## The pressure at which WMoS4 (P-6m2) reaches a target density

Using PBE+D3(BJ) in VASP 6.6.1, we look for the pressure at which the density of WMoS4 (P-6m2) comes to 6.645 g/cm³, with a tolerance of 0.040 g/cm³. For this question, the available settings are 0, 2, 4 and 6 GPa, and we cannot compute any values in between.

At 0 GPa, our first run yields 6.512 g/cm³. So far the result is too low. We know that pressure raises the density. This points to 4 GPa, which yields 6.907 g/cm³.

From a linear estimate based on the last two runs, we expect the target near 1.3 GPa. We run at 2 GPa, the closest available setting, and obtain 6.732 g/cm³. The target of 6.645 g/cm³ lies between the results for 0 GPa and 2 GPa, two neighbouring settings, but neither result falls within the tolerance. The closest is 2 GPa, with 6.732 g/cm³. A straight line between the two results reaches the target at about 1.2 GPa.